Calculations with PET-OMat-S in UPET 0.3.1 are carried out at several values of the pressure until the lattice parameter c of ZrTaNb2N4 (R-3m) lies within 0.0400 Å of 30.4368 Å. Calculations are available at the following settings only: 0, 4, 8 and 12 GPa.

A first run at 0 GPa gives 30.5375 Å. The last value was too high, and pressure usually shortens the lattice parameters. Accordingly, 8 GPa is tried next and yields 30.1761 Å. From the last two runs, a linear estimate puts the target at about 2.2 GPa. At 4 GPa, the nearest setting to this, the result is 30.3532 Å. The search ends without a setting within the tolerance. Neighbouring settings 0 GPa and 4 GPa give results on either side of 30.4368 Å. Of these, 4 GPa is closer, with 30.3532 Å. Interpolating linearly places the target at about 2.2 GPa.